Among 11 crystals that contain arsenic, find one with an effective electron mass of 0.250 mₑ to within 0.010 mₑ. Each candidate needs its own LDA calculation in FLEUR. Before these calculations, each crystal structure had been relaxed with PBEsol. From earlier calculations we have the minimum direct gap of all candidates. The table lists them.

```
candidate           minimum direct gap (eV)
NaLaMg4As4 (P2/m)                     0.853
Al6Sb3As2P (P3m1)                     0.379
AlInAsP (R3m)                         0.633
AlIn2AsP2 (I-4m2)                     0.732
Al3As2P (P3m1)                        2.013
Al2GaSbAs2 (I-4m2)                    0.766
SrCaAsI (Pmm2)                        0.933
BaCdAsF (P4/nmm)                      0.835
NaMgAs (P4/nmm)                       0.899
Al3Sb2As (Imm2)                       1.046
Al3SbAs2 (P3m1)                       0.553
```

We use a rule from earlier results for crystals that contain arsenic. A larger minimum direct gap usually comes with a larger effective electron mass. This guides the choice.

Our first choice is NaLaMg4As4. The calculation gives 0.363 mₑ. That is too high. So we pick a crystal with a smaller minimum direct gap: Al6Sb3As2P, whose minimum direct gap is 0.379 eV. It gives 0.220 mₑ. Drawing a straight line through the last two results suggests a minimum direct gap of about 0.478 eV. Next is Al3SbAs2, which comes nearest with 0.553 eV. It returns 0.091 mₑ. So Al3SbAs2 moved us away from the target. The rule of thumb fails here, and the minimum direct gap is not the whole story. The search goes on. A larger minimum direct gap should bring the value up. So we try BaCdAsF, at 0.835 eV. The result is 0.241 mₑ. This is the crystal we were looking for.